Using PBE as run in VASP 6.6.1, calculations are performed for AlCu2Ag2 (R3m) at several values of the strain along [0001] under uniaxial stress until its mean nearest-neighbour distance lies within 0.0020 Å of 2.6576 Å. The calculations are possible at the settings 0, +1.2, +2.4 and +3.6 % and at no others.

At 0 %, the first run gives a value of 2.6425 Å.
Stretching a crystal usually moves its atoms apart, as is known from physics. With the current value too low, this fixes the side on which the next setting lies, and +1.2 % was therefore run. Its result was 2.6575 Å.
This is within the tolerance, and the search ends here after two runs.